The Fermi velocity of crystals with the Heusler structure that contain tin and a search for a target value

The task is to find which of 12 crystals with the Heusler structure that contain tin comes to a Fermi velocity of 10.916 ×10⁵ m/s, allowing 0.300 ×10⁵ m/s. The candidates are calculated with PBEsol in Quantum ESPRESSO, one at a time. For each candidate, the volume per atom has been calculated before, and the values are given in the table below.

| candidate | volume per atom (Å³) |
|---|---|
| FeRh2Sn | 14.68 |
| YAu2Sn | 20.71 |
| Ag2AuSn | 18.47 |
| CuAu2Sn | 17.27 |
| InNi2Sn | 15.08 |
| NiCu2Sn | 13.32 |
| NiAg2Sn | 16.23 |
| TiNi2Sn | 13.76 |
| Ni2AuSn | 14.20 |
| MgNi2Sn | 14.12 |
| LiPd2Sn | 15.27 |
| ZrCo2Sn | 14.90 |

The choice of candidates was guided by a trend seen in earlier results for crystals with the Heusler structure that contain tin: those with a larger volume per atom mostly have a higher Fermi velocity.

The search starts with TiNi2Sn, which gives 3.136 ×10⁵ m/s. Since the result is below the target, a crystal with a larger volume per atom is chosen next. This is Ag2AuSn, whose volume per atom is 18.47 Å³, and it gives 10.991 ×10⁵ m/s. With this value inside the tolerance, this crystal is the one that was looked for.